Search for the pressure that brings the density of VCuBr2F (P2/m) to 5.2 g/cm³, within 0.1 g/cm³, using PBEsol calculations in GPAW 26.7.0. Calculations are limited to the settings 0, 2.5, 5 and 10 GPa.

Run 1, at 5 GPa, gives 5.4 g/cm³. As the value is too high and pressure raises the density, the search moves to 0 GPa. This gives 5.0 g/cm³. Drawing a straight line through the last two points puts the target near 2.5 GPa. The closest setting on offer is 2.5 GPa. Result: 5.2 g/cm³. This is close enough to 5.2 g/cm³, so the search ends here, after three runs.